Solution: choosing the strain along [111] under uniaxial stress that gives SnS2 (Fd-3m) its wanted volume per atom

Sought is the strain along [111] under uniaxial stress that brings the volume per atom of SnS2 (Fd-3m) to 22.86 Å³, to within 0.02 Å³, as calculated with PET-OMat-S+D3(BJ) in UPET. The setting must be one of -1.6, -0.8, 0, +0.8 and +1.6 %, as no other runs are possible.

Run one is made at 0 % and gives 23.00 Å³. Next step: -0.8 %, chosen because the value is too high and stretching a crystal usually gives it more volume. This run gives 22.87 Å³. Since this lies within the tolerance of the target value, no further runs are needed.